Adjusting the pressure to set the minimum direct gap of ZrTiO4 (R-3m)

In this section, the pressure was sought at which the minimum direct gap of ZrTiO4 (R-3m) reached 2.346 eV to within 0.008 eV. The runs were made with LAK in VASP 6.6.1. The calculations started from structures that had already been relaxed with r2SCAN. Calculations could be performed at 0, 5, 10 and 20 GPa, and at these settings alone.

Starting at 0 GPa, the calculation gave 2.298 eV. A value that was too low came from the first run, which had used the outermost setting. This left settings on a single side, and the run with 10 GPa that came next gave 2.389 eV.

A straight line through the last two runs reached the target at about 5.3 GPa. The nearest available setting was 5 GPa, which gave 2.346 eV. It fell within the tolerance, so the search stopped at this point.

All calculations mentioned in this section appear below, listed in the sequence in which they were run.

```
pressure (GPa),minimum direct gap (eV)
0,2.298
10,2.389
5,2.346
```